## Biaxial strain in the (001) plane as a control parameter for the density of ZrSnPb2O6 (Pm)

Calculations at the PBEsol level with VASP were used to find the biaxial strain in the (001) plane for which the density of ZrSnPb2O6 (Pm) equals 8.373 g/cm³ to within 0.010 g/cm³. Only the settings -0.75, 0, +0.75 and +1.5 % could be sampled in the calculations.

A first run at +1.5 % gave 8.300 g/cm³.

The value obtained so far was too low. Since stretching a crystal usually lowers its density, the search moved to 0 %, which gave 8.455 g/cm³.

A linear estimate from the previous two runs suggests +0.79 %. Accordingly, +0.75 % was chosen as the nearest available setting, yielding 8.379 g/cm³.

With this value, the target is reproduced within the tolerance, and the search was terminated.